This entry looks for the strain along [010] under uniaxial stress at which WMoO6 (P2_1) has a minimum direct gap of 3.165 eV, within 0.008 eV. The runs use HSE06@PBE in GPAW. All calculations start from structures that had been relaxed with PBEsol. No setting other than -2.25, -1.5, -0.75 and 0 % is open for a run.

The first calculation is done at -0.75 %. It gives 3.141 eV. The value lies below the target. A second point is needed. At -1.5 %, the result is 3.165 eV. This lies close enough to the target of 3.165 eV. The search stops after two runs.